# Adjusting share of W replaced by Nb to reach a set lattice parameter a for Ta3W5 (Pmmm)

Calculations with optB88-vdW in SIESTA are used to find the share of W replaced by Nb at which the lattice parameter a of Ta3W5 (Pmmm) equals 3.2237 Å to within 0.0040 Å. The search is confined to 0, 20, 60, 80 and 100 %, since runs are possible at these settings only.

Starting at 20 %, the result is 3.2362 Å. The value exceeds the target. To establish which way to go, a run at 80 % follows. It gives 3.2895 Å. Fitting a straight line to the last two results puts the target near 6 %. A run at 0 %, the nearest available setting, yields 3.2247 Å. The search ends at 0 %, where the value is 3.2247 Å. Three runs were needed.